We want to know at which share of P replaced by N the formation energy of Al4AsP3 (Amm2) reaches -0.534 eV/atom, within 0.001 eV/atom. We answer this with PBEsol calculations in VASP. Runs are available at 0, 33.3, 66.7 and 100 % and at no other settings.

A first calculation at 100 % returns -0.868 eV/atom. With the starting setting at the edge of what is available and its result below the target, the search can only proceed in one direction. It moves to 66.7 %, where the calculation returns -0.685 eV/atom.

A straight line through the last two runs reaches the target at about 39 %. The nearest available setting is 33.3 %, which gives -0.537 eV/atom. Since the last step helped but did not go far enough, we move on in the same direction to 0 %. The result is -0.534 eV/atom. With this result inside the tolerance, we stop after four runs.